Finding a crystal with a given mean nearest-neighbour distance among crystals that contain sulfur

LDA calculations in VASP 6.6.1 are run on 12 crystals that contain sulfur, one at a time, until one shows a mean nearest-neighbour distance of 2.65 Å within 0.02 Å.

Known values of mean atomic mass for all candidates:

\begin{tabular}{lrr}
\hline
candidate & structure & mean atomic mass (u) \\
\hline
Zn5CdSe3S3 & Cm & 64.4 \\
SiSn3S8 & R-3m & 53.4 \\
Hg7Te5S2 & Cm & 150.4 \\
SiGe3S8 & R-3m & 41.9 \\
LuMo6S8 & R-3 & 67.1 \\
Zn5Te2S3 & I4/mmm & 67.8 \\
ZrZnCu2S4 & I-42m & 51.5 \\
Li3PSe2S2 & Fmm2 & 34.2 \\
Zn5Cd3S8 & Pm & 57.5 \\
SnSeS & P3m1 & 76.6 \\
Be5CdTe3S3 & P3m1 & 53.0 \\
TiSnSe2S2 & P2/m & 64.8 \\
\hline
\end{tabular}

Earlier results for crystals that contain sulfur show that those with a higher mean atomic mass mostly have a larger mean nearest-neighbour distance. This guides the choice. Li3PSe2S2 is calculated first and gives 2.22 Å. The result lies below the target. A crystal with a higher mean atomic mass comes next, Hg7Te5S2 (150.4 u), and gives 2.66 Å. This crystal is the match, and the search concludes.